The target is an ionisation energy of 6.074 eV for BN (single layer), within 0.006 eV. The setting to vary is the biaxial strain in its plane. Each run uses r2SCAN in VASP. Runs are possible only at 0, +1, +2 and +3 %.

We begin at +2 % and get 6.113 eV. The result is too high. To find which way to go, the next run is at +3 %. It gives 6.148 eV. From the last two runs, a straight line puts the target at about +0.9 %. The nearest setting is +1 %. There we get 6.075 eV. This meets the target 6.074 eV. No further runs are needed.